The minimum direct gap of crystals that contain zinc and the search for a prescribed value

The following question is considered: which of 14 crystals that contain zinc has a minimum direct gap of 2.385 eV, within 0.100 eV? The minimum direct gap is obtained with LDA in SIESTA, one candidate after another. The structures used here had previously been relaxed with r2SCAN.

The following table gives the mean atomic mass of the candidates, which is available before any calculation is made.

```
candidate	structure	mean atomic mass (u)
ZnAlGaS4	I-4	41.48
MgZnCd3Te5	R3m	106.49
Zn2Pb2SeS3	P3m1	90.04
Zn2SnF6	P-62m	40.38
MgZn2O3	Cm	33.84
ZnH8Br2N4	C2/m	19.29
Mg2Zn2CdTe5	Imm2	92.98
ZnO2	Pa-3	32.46
MgZn2Cd3O6	P31m	49.02
MgZnO2	I4_1/amd	30.42
Zn4AlGaO7	P6_3/mmc	36.17
ZnSiN2	Pna2_1	30.37
CaZn2O3	P3m1	36.47
ZnGa4CdO8	F-43m	41.76
```

Earlier results for crystals that contain zinc show that those with a higher mean atomic mass mostly have a smaller minimum direct gap. This is used to guide the choice of candidates.

1. A value of 3.970 eV results for ZnSiN2, the first candidate.
2. Since the value exceeds the target, a candidate with a higher mean atomic mass is chosen, namely MgZn2Cd3O6 (49.02 u). The calculation yields 0.291 eV.
3. A straight line through the last two results places the target at a mean atomic mass of about 38.40 u. Of the candidates left, CaZn2O3 comes nearest, with 36.47 u, and it gives 1.027 eV.
4. Since the value falls short of the target, a candidate with a lower mean atomic mass is chosen, namely MgZnO2 (30.42 u). The calculation yields 3.131 eV.
5. A straight line through the last two points meets the target at a mean atomic mass of about 32.57 u. The candidate nearest to this among those left is ZnO2 (32.46 u), which gives 2.346 eV.

The result lies within the tolerance of the target, so this is the crystal that was looked for, and the search is concluded after five runs.